The target is a volume per atom of 8.342 Å³ for LiCoO2 (R-3m), within 0.020 Å³. The setting to vary is the biaxial strain in the (0001) plane. Each run uses PBE in the unnamed plane-wave code. The search is limited to the settings 0, +1, +2 and +3 %.

We start at 0 %. The result is 8.213 Å³.

The value so far is too low. We know that stretching a crystal usually gives it more volume. The next setting is therefore +2 %. It gives 8.446 Å³.

A linear estimate puts the target at about +1.1 %. The closest setting we can use is +1 %. This yields 8.329 Å³.

This matches the target of 8.342 Å³ within the tolerance. The search ends after three runs.

Below is the complete list of runs, in the order in which they were done.

| strain (%) | volume per atom (Å³) |
|---|---|
| 0 | 8.213 |
| 2 | 8.446 |
| 1 | 8.329 |